Finding the biaxial strain in the (001) plane at which CsPbBr3 (Pnma) has the wanted mean nearest-neighbour distance

We want to find the biaxial strain in the (001) plane at which the mean nearest-neighbour distance of CsPbBr3 (Pnma) comes to 3.0667 Å, to within 0.0020 Å, using PET-OMAD-S calculations in UPET. The calculations can be done at -2.4, -1.2, 0, +1.2 and +2.4 % and at no other settings.

A first run at 0 % yields 3.0882 Å. Our current value was too high. Physics helps here: stretching a crystal usually moves its atoms apart. That fixes the side of the next setting, −1.2 %, and the run there gave 3.0780 Å.

Taking a straight line through the last two runs, we expect the target near −2.5 %. The run at −2.4 %, the nearest setting available, gives 3.0672 Å. The value is within the tolerance, and we stopped the search at this point, after three runs in total.

The runs described so far are summarised below, in the order in which we made them.

\begin{tabular}{lr}
\hline
strain (\%) & mean nearest-neighbour distance (Å) \\
\hline
0 & 3.0882 \\
-1.2 & 3.0780 \\
-2.4 & 3.0672 \\
\hline
\end{tabular}